**Ti3VO8 (Cm): locating a target band gap as a function of share of Ti replaced by Hf**

This search addresses the share of Ti replaced by Hf at which Ti3VO8 (Cm) attains a band gap of 0.44 eV (tolerance 0.01 eV), using CP2K at the PBE level. The search was confined to the discrete settings 0, 33.3, 66.7 and 100 %.

The search is started at 33.3 %, where 0.47 eV is obtained. The result is too high. Since a single run does not indicate which direction to take, a further calculation at 0 % is made, yielding 0.44 eV. With this value, the target of 0.44 eV is reached within the tolerance after two runs, and the search was stopped.